Using VASP 6.6.1 with PBEsol, we searched for the strain along [001] under uniaxial stress that brought the band gap of Al2Ga2InN5 (Cm) to 1.575 eV, within a tolerance of 0.005 eV. Only the settings 0, +0.8, +1.6 and +2.4 % were available for the calculations.

The starting point was +1.6 %, with a result of 1.508 eV. With the value below the target and only one run available, the direction was unknown. A second run at +0.8 % gave 1.543 eV. A linear estimate based on the last two runs gave about +0.07 %, and the next calculation was made at the nearest setting, 0 %. It gave 1.578 eV. The result was accordingly accepted as matching the target of 1.575 eV, and the search was stopped.